Using r2SCAN in VASP, we look for the biaxial strain in the (010) plane that gives Nb2O5 (C2/m) a band gap of 2.90 eV, within 0.02 eV. For this question the available settings are -2, -1, 0, +1 and +2 %, and the answer must be drawn from among them.

The first run, at 0 %, gives 2.68 eV. That lies below the target, but from one point we cannot yet tell the direction. A second run at −1 % gives 2.59 eV. By a linear estimate from the two latest runs the target lies at about +2.4 %, so the next run is made at +2 %, the nearest setting available. It gives 2.89 eV. The target of 2.90 eV is thus met within the tolerance, and the search ends.